# Identifying one of the crystals of space group P3m1 with a specified mean nearest-neighbour distance

This entry records a search among 9 crystals of space group P3m1 for one with a mean nearest-neighbour distance of 2.533 Å, to within 0.020 Å. Candidates are calculated one after another using BLYP in SIESTA 5.4.2. The mean atomic mass of each candidate, known beforehand, is given in the table below.

```
candidate	mean atomic mass (u)
ScGaN2	35.7
MgZn2O3	33.8
MgCdS2	50.2
MgTiN2	25.0
MgZrN2	35.9
AlB2PN2	17.9
Al3NiCu	40.6
Al2PN	24.7
Mg2SeS	39.9
```

In earlier work on crystals of space group P3m1, crystals with a higher mean atomic mass have mostly shown a larger mean nearest-neighbour distance. The next candidate is chosen with this in mind.

1. Starting with Al2PN, the result was 2.069 Å.
2. As the value is too low, the search moved to a higher mean atomic mass, choosing Al3NiCu (40.6 u). The calculation gave 2.467 Å.
3. Too low. Following the rule of thumb, MgCdS2 was chosen next for its higher mean atomic mass of 50.2 u, and it gave 2.539 Å.

This identifies the crystal in question, and no further candidates were examined.